**Tuning the mean nearest-neighbour distance of AgCl (rock salt) through the pressure**

At which pressure does the mean nearest-neighbour distance of AgCl (rock salt) come to 2.72 Å, within 0.01 Å? Calculations with GFN1-xTB in tblite answer this. Results are available for 0, 2, 4, 6 and 8 GPa, and nowhere in between.

Starting at 0 GPa gives a value of 2.79 Å. The value so far is too high. Since pressure usually brings the atoms closer together, the next run uses 2 GPa, which gives 2.76 Å. Following a straight line through the last two points, the target should be reached near 4.7 GPa. At 4 GPa, the closest available setting, the result is 2.74 Å. By a linear estimate from the last two runs, the target lies at about 6.0 GPa. Running at 6 GPa, the nearest available setting, gives 2.72 Å. This is within the tolerance, so the search ends here.